## Finding the pressure at which NaMo2O4 (I4_1/amd) reaches a target lattice parameter c

Target: a lattice parameter c of 7.0509 Å ± 0.0200 Å for NaMo2O4 (I4_1/amd). Runs with PBEsol in Quantum ESPRESSO vary the pressure until the target is met. Runs are possible only at 0, 3, 6 and 9 GPa.

At 0 GPa, the first result is 7.2747 Å.

The current result is too high. It is known that pressure usually shortens the lattice parameters. This points to 3 GPa, which gives 7.0539 Å.

That is within the tolerance. The search ends after two runs.